This search looks for the strain along [010] under uniaxial stress that brings the density of SiGe2SnO8 (Cmmm) to 5.933 g/cm³, to within 0.006 g/cm³, using rigid-ion Morse calculations in LAMMPS 22 Jul 2025. The workflow accepts -1.6, -0.8, 0, +0.8 and +1.6 % as settings and no others.

Starting at 0 %, the run returns 5.965 g/cm³. +1.6 % is chosen next because the value is too high and stretching a crystal usually lowers its density. The calculation returns 5.904 g/cm³.

From the last two runs, a linear estimate places the target at about +0.84 %. At +0.8 %, the nearest setting available, the result is 5.935 g/cm³. That lies within the tolerance, which ends the search.